I wanted to find, among 12 crystals that contain phosphorus, one with a maximum zone-centre phonon frequency without LO shift of 654.4 cm⁻¹ give or take 20.0 cm⁻¹. Each candidate was calculated in turn with PET-MAD-S 1.6 in UPET.

Here are the candidates with their known mean atomic mass:

```
candidate          mean atomic mass (u)
Zr2Ge2PI (P4mm)                    80.9
Al6Sb3As2P (Cm)                    59.0
AlIn2P2N (P3m1)                    55.4
Al2Ga2PN3 (Pm)                     33.3
TaWMo3P5 (P3m1)                    80.8
Rb2Na2PBr (P4mm)                   54.6
Nb5MoP3C3 (P3m1)                   57.5
Ga2SbP (P-4m2)                     73.0
AlIn2SbP2 (P-3m1)                  73.4
KSnPBr2 (P-6m2)                    69.7
GaB2P3 (Imm2)                      30.7
Al8GaInP10 (Cm)                    35.5
```

In earlier results for crystals that contain phosphorus, the ones with a higher mean atomic mass mostly had a lower maximum zone-centre phonon frequency without LO shift, which is what I used here.

The first candidate is Al6Sb3As2P, and its maximum zone-centre phonon frequency without LO shift comes out as 389.3 cm⁻¹. The value is too low, so GaB2P3 is tried next for its lower mean atomic mass of 30.7 u. It gives 728.2 cm⁻¹. A straight line through the last two results puts the target at a mean atomic mass of about 36.9 u. Of the candidates left, Al8GaInP10 comes nearest with 35.5 u, and it gives 463.5 cm⁻¹. The straight line through the last two points hits the target around a mean atomic mass of 32.0 u. Al2Ga2PN3 is closest among the rest, with 33.3 u, and gives 662.9 cm⁻¹. So this is the crystal I was looking for.